We seek the biaxial strain in the (110) plane at which ZnS (zinc blende) attains an in-plane stress of 1.4 GPa to within 0.2 GPa, determining it through Stillinger-Weber calculations in LAMMPS 22 Jul 2025. It should be kept in mind that the available settings are limited to -1.5, -0.75, +0.75 and +1.5 %.

The opening run is made at -0.75 % and returns -0.8 GPa. The result so far was too low, and since more stretching needs more tensile stress, the next run used +0.75 %, which gave 0.7 GPa.

A linear estimate based on the two latest runs gives roughly +1.45 %, and the calculation at the closest available setting, +1.5 %, returns 1.4 GPa. Since this meets the target of 1.4 GPa within the tolerance, the search ended here, having required three runs in all.

All of the runs mentioned in this section appear in the table below, listed in the order they were performed.

| strain (%) | in-plane stress (GPa) |
|---|---|
| -0.75 | -0.8 |
| 0.75 | 0.7 |
| 1.5 | 1.4 |